# Finding the biaxial strain in the (001) plane that gives AlGa2As3 (Imm2) a chosen volume per atom

Our task is to find the biaxial strain in the (001) plane that brings the volume per atom of AlGa2As3 (Imm2) to 22.849 Å³, within 0.040 Å³. Each trial is a calculation with GFN1-xTB, run in tblite 0.8.0. The available settings are limited to -1.6, -0.8, 0, +0.8 and +1.6 %. Other settings cannot be computed.

We start at −0.8 %. The result is 23.030 Å³. Here the result is too high. Since stretching a crystal usually gives it more volume, we can tell where to look rather than guess. The next run uses −1.6 %, and it yields 22.849 Å³. That value is near enough to the target, so we stop after two runs.